At which thickness of a film with (001) faces does the mean nearest-neighbour distance of Li2TiF6 (P4_2/mnm) reach 1.8850 Å, within 0.0006 Å? We answer this with PET-MAD-S 1.6+D3(BJ) calculations in UPET. Runs can be carried out only at 4.5, 8.9, 13.4 and 17.8 Å, with no intermediate settings.

Starting from 4.5 Å, the calculation gives 1.8735 Å. The opening run at the edge of the range produced a value that is too low. With one side excluded, the search continues at 13.4 Å, which yields 1.8823 Å.

Right direction, insufficient step: we continue to 17.8 Å and obtain 1.8853 Å. The result is close enough to the target of 1.8850 Å, so no further runs are needed.

The table below summarizes every run in chronological order.

| thickness (Å) | mean nearest-neighbour distance (Å) |
|---|---|
| 4.5 | 1.8735 |
| 13.4 | 1.8823 |
| 17.8 | 1.8853 |